Among 12 crystals of three elements, we want one whose effective electron mass is 0.45 mₑ, within 0.02 mₑ. The effective electron mass is calculated for each candidate in turn, with PBEsol in Quantum ESPRESSO 7.5. We did not relax the structures in this step. That had already been done with PBE.

We already have the band gap of every candidate from earlier calculations. The table sums it up.

\begin{tabular}{lrr}
\hline
candidate & structure & band gap (eV) \\
\hline
La5ScO9 & R3 & 3.745 \\
SrSnO3 & cubic perovskite & 0.875 \\
GaInP2 & P-4m2 & 0.662 \\
SrTiO3 & P4mm & 1.833 \\
Rb2PtC2 & P-3m1 & 1.055 \\
HfSi5N8 & R-3m & 1.824 \\
KPH2 & P2\_1/m & 1.966 \\
AlNO4 & P3\_121 & 5.252 \\
BaSrF4 & R-3m & 6.360 \\
SrGeO3 & R32 & 1.296 \\
Y2Si2O7 & C2/m & 4.745 \\
SiGe5N8 & Pm & 2.099 \\
\hline
\end{tabular}

The choice is guided by earlier results for crystals of three elements, where a larger band gap usually came with a larger effective electron mass.

Our first run is on SrTiO3, which gives 0.59 mₑ. The result is above target, so a smaller band gap is called for. SrSnO3 has 0.875 eV and comes out at 0.17 mₑ. A linear estimate from the last two points lands at about 1.514 eV for band gap. The closest remaining candidate is SrGeO3 (1.296 eV), which gives 0.34 mₑ. From the last two runs, a linear estimate suggests a band gap near 1.568 eV. HfSi5N8 is closest among the rest at 1.824 eV, and it comes out at 0.45 mₑ. This one is within tolerance: HfSi5N8 comes out at 0.45 mₑ against a target of 0.45 mₑ, found in four runs.